Goal: among 11 crystals of three elements, find one whose minimum direct gap is 1.939 eV within 0.100 eV. Method: G0W0@PBE calculations in VASP 6.6.1, one candidate after another. All structures had first been relaxed with PBEsol. The properties were then calculated with another method.

The mean atomic mass is known for all candidates and is given below.

| candidate | mean atomic mass (u) |
|---|---|
| TaCu3S4 (P-43m) | 62.5 |
| HfNiGe (half-Heusler) | 103.3 |
| BeHgS2 (R3m) | 68.4 |
| MgZnO2 (P4mm) | 30.4 |
| Tl3SbTe3 (R3m) | 159.7 |
| YTaO4 (P-4m2) | 55.6 |
| ScBN2 (Pmn2_1) | 20.9 |
| YAlO3 (Imma) | 32.8 |
| LiInS2 (P3m1) | 46.5 |
| Na2CuBr3 (P-3m1) | 58.2 |
| ScInO3 (P3m1) | 41.6 |

The choice is guided by earlier results for crystals of three elements. In these, the crystals with a higher mean atomic mass mostly have a smaller minimum direct gap. Starting with YTaO4, we obtain 4.088 eV. Too high. Following the rule of thumb, we pick HfNiGe, with a higher mean atomic mass of 103.3 u. The result is 1.956 eV. This matches the target of 1.939 eV within the tolerance, so this crystal is the one we are looking for.